At which share of Ti replaced by Sn does the density of ZrTiO4 (Pmma) reach 5.5 g/cm³, within 0.1 g/cm³? This is determined by calculations with rigid-ion Morse in LAMMPS 22 Jul 2025. Calculations can be carried out at 0, 25, 50, 75 and 100 % and at no other settings.

Starting at 25 %, a value of 5.1 g/cm³ is found.

Too low, but one run does not show which way to go. At 50 %, 5.5 g/cm³ is obtained. This meets the target of 5.5 g/cm³ within the tolerance. No further runs were made.